Which of the crystals that contain samarium reaches the wanted mean nearest-neighbour distance

Which of 12 crystals that contain samarium has a mean nearest-neighbour distance of 3.560 Å, within 0.060 Å? The mean nearest-neighbour distance is calculated with PBEsol in VASP 6.6.1, one candidate at a time. The table below gives the mean atomic mass of each candidate, known in advance.

\begin{tabular}{lrr}
\hline
candidate & structure & mean atomic mass (u) \\
\hline
SmScIr4 & F-43m & 160.70 \\
SmBiTe & P4/nmm & 162.31 \\
LaSm & CsCl type & 144.63 \\
SmTi2AlN & P4/mmm & 57.42 \\
Sm2CuO4 & I4/mmm & 61.18 \\
RbSmS2 & R-3m & 74.99 \\
SmVO3 & cubic perovskite & 49.86 \\
LaSmSb2Te2 & P4mm & 131.33 \\
KSmO2 & P6\_3/mmc & 55.36 \\
SmSbTe & P4/nmm & 133.24 \\
SmAgO2 & P6\_3/mmc & 72.56 \\
SmY & NiAs type & 119.63 \\
\hline
\end{tabular}

The search relies on a trend seen in earlier results for crystals that contain samarium. Those with a higher mean atomic mass mostly have a larger mean nearest-neighbour distance. For a start, KSmO2 is taken. Its mean nearest-neighbour distance is 2.362 Å. Since the value is too low, LaSm is chosen next for its higher mean atomic mass, 144.63 u. It gives 3.527 Å. This crystal is the one that was looked for, and the search ends after two runs.